Finding the biaxial strain in the (0001) plane at which ZrHf3Nb2N6 (P3m1) reaches the wanted mean nearest-neighbour distance

The question here is at which biaxial strain in the (0001) plane the mean nearest-neighbour distance of ZrHf3Nb2N6 (P3m1) reaches 2.2453 Å, within 0.0020 Å. I answered it with PBE calculations in VASP. Keep in mind that we can run it at -1.2, 0, +1.2 and +2.4 %, and at no other setting.

Starting at −1.2 %, the result was 2.2345 Å. Up to now the value is too low. It is known that stretching a crystal usually moves its atoms apart. Following that, the search moves on to +1.2 %, where the result is 2.2497 Å. A linear estimate from the last two runs gives about +0.5 %. The next run was therefore at 0 %, the nearest available setting, with a result of 2.2396 Å. 0 % and +1.2 % are neighbouring settings, and the target of 2.2453 Å lies between their results, but neither comes within the tolerance. The closer of the two is +1.2 %, at 2.2497 Å. A straight line between the two results would reach 2.2453 Å at about +0.7 %.